### Finding the strain along a shortest lattice vector under uniaxial stress that sets the maximum zone-centre phonon frequency without LO shift of ZrS2 (single layer)

We look for the strain along a shortest lattice vector under uniaxial stress that brings the maximum zone-centre phonon frequency without LO shift of ZrS2 (single layer) to 346.5 cm⁻¹. A deviation of 0.4 cm⁻¹ is allowed. The method is LDA, in CP2K. The available settings are -1.5, -0.75, 0, +0.75 and +1.5 %, and no others.

We begin at 0 % and get 350.0 cm⁻¹.
The result is too high. To find which way to go, the next run is at -0.75 %. It gives 352.3 cm⁻¹.
The value moved away from the target. We turn around and run at +0.75 %. It gives 347.7 cm⁻¹.
Right direction, not far enough. We continue to +1.5 % and get 345.5 cm⁻¹.
The results for +0.75 % and +1.5 % bracket 346.5 cm⁻¹. Both miss the tolerance. We report +1.5 % as the closest, with 345.5 cm⁻¹. A straight line through the two results gives about +1.16 % for the target.